I ask at which share of S replaced by Te the gap between filled and empty levels of ZnS (wurtzite) reaches 2.788 eV, within 0.100 eV, and answer it with r2SCAN calculations in the unnamed plane-wave code. Calculations can be done at 0, 5.56, 12.5 and 25 % and at no other settings.

Beginning with 5.56 %, I get 2.510 eV. That is too low, and one run does not show which way to go, so I make a second run at 12.5 %. It gives 2.092 eV. A straight line through the last two runs reaches the target at about 0.9 %. The nearest setting available is 0 %, which gives 2.778 eV. This meets the target of 2.788 eV within the tolerance, so no further run is needed.